**Setting the density of Nb3Sb (Pm-3n) through the biaxial strain in the (001) plane**

The goal is a density of 9.27 g/cm³ for Nb3Sb (Pm-3n), within 0.02 g/cm³. We look for the biaxial strain in the (001) plane that gives it. The runs use PBEsol in VASP. The catch is that runs exist for -1.6, -0.8, 0, +0.8 and +1.6 % and for nothing in between.

The first run is at −1.6 %. It gives 9.47 g/cm³. The value came out too high. What we know is that stretching a crystal usually lowers its density. So 0 % is the sensible next step. It gives 9.27 g/cm³. This is close enough to 9.27 g/cm³. We are done, after two runs.